The aim is to locate the biaxial strain in the (001) plane for which YCrO4 (I4_1/a) has a strain normal to the plane of 0.93 %, accurate to 0.20 %, and Quantum ESPRESSO calculations at the PBE level serve this purpose. It should be kept in mind that the available settings are limited to -2, -1, +1 and +2 %.

Starting at -2 %, one obtains 2.06 %. The result so far was too high, and since a crystal that is stretched in a plane usually gets thinner across it, the next run used -1 %, which gave 1.01 %. This value is within the tolerance of the target, so no further runs were needed, and the search was complete after two runs.